This entry searches 16 crystals that contain boron for an estimated Vickers hardness of 4.2 GPa, allowing a deviation of 0.7 GPa. Each candidate is calculated separately with PBEsol in VASP.

Listed below is the bulk modulus of each candidate, as found in earlier calculations.

<table>
<tr><th>candidate</th><th>structure</th><th>bulk modulus (GPa)</th></tr>
<tr><td>Al2BAs2P</td><td>P3m1</td><td>88</td></tr>
<tr><td>Al2GaBSb4</td><td>Pmm2</td><td>61</td></tr>
<tr><td>Al5BN6</td><td>P31m</td><td>222</td></tr>
<tr><td>AlB3As4</td><td>P-43m</td><td>113</td></tr>
<tr><td>AlBN2</td><td>P-4m2</td><td>269</td></tr>
<tr><td>B3SbAsP</td><td>Imm2</td><td>135</td></tr>
<tr><td>InB3P4</td><td>I-42m</td><td>128</td></tr>
<tr><td>B4As3N</td><td>P-43m</td><td>169</td></tr>
<tr><td>GaBAs2</td><td>R3m</td><td>92</td></tr>
<tr><td>Ga3BAs4</td><td>P-43m</td><td>81</td></tr>
<tr><td>Al2BAs2P</td><td>I-4m2</td><td>92</td></tr>
<tr><td>Al3BAs4</td><td>P-43m</td><td>83</td></tr>
<tr><td>AlB2P3</td><td>I-4m2</td><td>131</td></tr>
<tr><td>AlGa2B3N6</td><td>Cm</td><td>248</td></tr>
<tr><td>GaB2As3</td><td>P3m1</td><td>104</td></tr>
<tr><td>In2BSb2As</td><td>I-4m2</td><td>60</td></tr>
</table>

Earlier results for crystals that contain boron show that those with a higher bulk modulus mostly have a higher estimated Vickers hardness. This guides the choice of candidates.

The search begins with Al3BAs4. Its estimated Vickers hardness is calculated to be 7.3 GPa.

As the result exceeds the target, the next candidate should have a lower bulk modulus. In2BSb2As, with 60 GPa, gives 3.9 GPa.

The search thus ends with this crystal, whose value matches the target of 4.2 GPa within the tolerance.